# Choosing the biaxial strain in the (001) plane for WMoO6 (P4cc) to reach a set band gap

Which biaxial strain in the (001) plane gives WMoO6 (P4cc) a band gap of 0.89 eV, within 0.01 eV? To find out, we ran PBEsol calculations in VASP 6.6.1 at several settings. The calculations are restricted to the following settings: -1, -0.5, 0, +0.5 and +1 %.

A first calculation at +0.5 % gives a value of 0.74 eV. The first value is too low. A run at -0.5 % is needed to establish the direction, and it gives 0.84 eV.

From a straight line through the latest two values, the target falls at roughly -1.00 %. Running the nearest setting, -1 %, gives 0.89 eV. The search is therefore complete after three runs.